### Screening crystals of three elements by density of states near the Fermi level

Goal: among 12 crystals of three elements, find one whose density of states near the Fermi level is 0.11 states/eV per atom within 0.02 states/eV per atom. Method: WC calculations in SIESTA 5.4.2, one candidate after another. The structures used here are not relaxed with the same method. They were relaxed earlier with PBE+D3(BJ). The table below lists the mean atomic mass of each candidate, which is already known.

```
candidate  structure  mean atomic mass (u)
PtSnSe4        P-3m1                 104.9
VWS4           P-6m2                  60.5
VReS4          P-6m2                  60.9
ReMoS4            Pm                  68.4
HfVS4          P-6m2                  59.6
TaBiSe4        P-6m2                 117.6
VMoS4          P-6m2                  45.9
PtSnTe4        P-3m1                 137.4
VPtS4           P2/m                  62.4
CoNiO4          R-3m                  30.3
NbSnS4          P3m1                  56.6
InB3N4          Pmm2                  25.4
```

The choice is guided by earlier results for crystals of three elements. In these, the crystals with a higher mean atomic mass mostly also have a higher density of states near the Fermi level.

1. First, VMoS4 is calculated. The result is a density of states near the Fermi level of 0.39 states/eV per atom.
2. This is too high, so the next candidate should have a lower mean atomic mass. We take InB3N4, whose mean atomic mass is 25.4 u. It gives 0.12 states/eV per atom.

The result lies within the tolerance around the target, which makes this crystal the answer to the search.